At which biaxial strain in the (110) plane does the density of MnFeNiPt (P4mm) reach 12.11 g/cm³, within 0.01 g/cm³? Calculations with PBEsol in VASP answer this. The accessible settings are limited to -2.4, -1.6, -0.8 and 0 %.

A first run at -1.6 % yields 12.20 g/cm³.

The current value is too high. It is known that stretching a crystal usually lowers its density, so the search moves to -0.8 % and obtains 12.11 g/cm³. The target 12.11 g/cm³ is met within the tolerance, which ends the search after two runs.